**A search among crystals of the CsCl type for a prescribed elastic constant C11**

The question addressed here is which of 10 crystals of the CsCl type has an elastic constant C11 of 242 GPa, within 9 GPa. The elastic constant C11 is calculated with PET-OMat-S in UPET 0.3.1, one candidate at a time. The mean nearest-neighbour distance of each candidate is known from earlier calculations and is listed below.

| candidate | mean nearest-neighbour distance (Å) |
|---|---|
| TiZn | 2.72 |
| ZrZn | 2.89 |
| HfZn | 2.86 |
| VFe | 2.49 |
| NaPb | 3.34 |
| RuGe | 2.63 |
| AlPd | 2.66 |
| CoGe | 2.53 |
| CaCd | 3.34 |
| InPb | 3.39 |

Earlier results for crystals of the CsCl type show that those with a larger mean nearest-neighbour distance mostly have a lower elastic constant C11. This guides the choice of candidates.

1. A first calculation for HfZn yields 138 GPa.
2. Since the value is too low, a candidate with a smaller mean nearest-neighbour distance follows, namely CoGe with 2.53 Å. The calculation gives 176 GPa.
3. As the value falls short of the target, the next candidate is chosen with a smaller mean nearest-neighbour distance. This is VFe (2.49 Å), which yields 253 GPa.

The search ends here without a match. Taken together with the guiding rule, the results so far place the mean nearest-neighbour distance of the wanted crystal between 2.49 Å and 2.53 Å, yet none of the untried candidates falls in this interval. The closest result, obtained after three runs, was that of VFe, at 253 GPa.